# Memo: shear strain between [1-100] and [11-20] needed to reach a target minimum direct gap for GaAgO2 (R-3m)

Question: at which shear strain between [1-100] and [11-20] does the minimum direct gap of GaAgO2 (R-3m) reach 1.66 eV, within 0.01 eV? Calculations with WC in SIESTA are used to answer it. Only the following settings can be checked: 0, +2.25, +4.5 and +6.75 %.

The first run, at 0 %, gives 1.69 eV. The first run used the setting at one end of the range, and its value came out too high. Only settings on one side remain, so +2.25 % is next. It gives 1.66 eV. This lies within tolerance of the target of 1.66 eV, and the search ends after two runs.